We look for the strain along [0001] under uniaxial stress that brings the volume per atom of CuS (P6_3/mmc) to 16.75 Å³ (tolerance 0.02 Å³), using r2SCAN+D3(BJ) in VASP 6.6.1. Runs are possible only at 0, +1.2, +2.4 and +3.6 %.

At 0 %, the first result is 16.44 Å³.

With the value too low, the search turns to +2.4 %, because stretching a crystal usually gives it more volume. The run gives 16.74 Å³. With this result inside the tolerance, the search ends. It takes two runs in all.